Problem: at which biaxial strain in the (0001) plane does the volume per atom of CdS (wurtzite) reach 25.6 Å³, within 0.1 Å³? Calculations with Stillinger-Weber in LAMMPS answer this. The setting must be one of -1, 0, +1 and +2 %, as no other runs are possible.

The first run, at 0 %, gives 24.8 Å³. Known from physics: stretching a crystal usually gives it more volume. With the current value too low, the search moves to +2 % and obtains 25.6 Å³. Since this lies within the tolerance of the target value, no further runs are needed.